I wanted to know at which biaxial strain in the (010) plane the density of Mg2TiO4 (Imma) would come to 3.56 g/cm³, within 0.01 g/cm³. This was worked out with MACE-MPA-0 calculations in MACE. The only settings at which runs could be carried out were -3, -1.5, 0, +1.5 and +3 %.

At +1.5 %, the first calculation gave 3.38 g/cm³. At this point the value was too low. From physics, stretching a crystal usually lowers its density. Following this, -1.5 % was run next and gave 3.52 g/cm³. A linear estimate based on the last two runs gave about -2.4 %. The run at the nearest available setting, -3 %, gave 3.58 g/cm³. The results for -3 % and -1.5 %, two neighbouring settings, bracketed 3.56 g/cm³, but neither was close enough. The search therefore ended without a match. -3 % was the closest, giving 3.58 g/cm³, and a straight line between the two points crossed the target near -2.5 %.